### Finding the right pressure for a target volume per atom in Ti4CrN5 (R-3m)

My question here is simple: what pressure brings the volume per atom of Ti4CrN5 (R-3m) to 8.931 Å³, give or take 0.020 Å³? To find out, I ran MACE-MPA-0 calculations in MACE. I could only run the calculations at 0, 3, 6 and 12 GPa, so the answer has to come from those settings.

I started at 0 GPa and got 9.341 Å³. So far the value was too high. It is well established that pressure lowers the volume per atom, so the next setting to try was 3 GPa, and it gave 9.227 Å³.

A straight line through the last two runs reaches the target at about 10.8 GPa. The nearest setting available is 12 GPa, and it gives 8.922 Å³. That is close enough to the target of 8.931 Å³, so the search ends after three runs.